**Crystals that contain gallium: identification of a crystal with a specified mean nearest-neighbour distance**

Which of 13 crystals that contain gallium has a mean nearest-neighbour distance of 2.76 Å within 0.03 Å? To answer this, the mean nearest-neighbour distance was calculated candidate by candidate using PBEsol in Quantum ESPRESSO.

Known values of the mean atomic mass for the candidates are as follows.

| candidate | structure | mean atomic mass (u) |
|---|---|---|
| Al2Ga3InSb3N3 | P31m | 65 |
| Ga3InP4 | P-4m2 | 56 |
| ScGaO3 | C2/m | 33 |
| Ga2RhRu | P4/mmm | 86 |
| Sc2GaInS6 | P-6m2 | 47 |
| GaInO2 | P6_3/mmc | 54 |
| AlGaSbAs | R3m | 73 |
| AlGa3Sb4 | P3m1 | 90 |
| GaIn2Bi3 | C222 | 154 |
| Al2Ga3InN6 | P31m | 38 |
| Ga2Hg | antifluorite | 113 |
| ScGaInN3 | I4mm | 45 |
| AlGaBiAs | P3m1 | 95 |

For crystals that contain gallium, earlier results indicate that the mean nearest-neighbour distance tends to be larger when the mean atomic mass is higher. This was used to select the next candidate. The first candidate is GaIn2Bi3, with a mean nearest-neighbour distance of 3.05 Å. This is above the target, so a crystal with a lower mean atomic mass was chosen next: Ga2Hg, whose mean atomic mass is 113 u. It gives 2.76 Å. The result matches the target of 2.76 Å within the tolerance, so this is the crystal sought.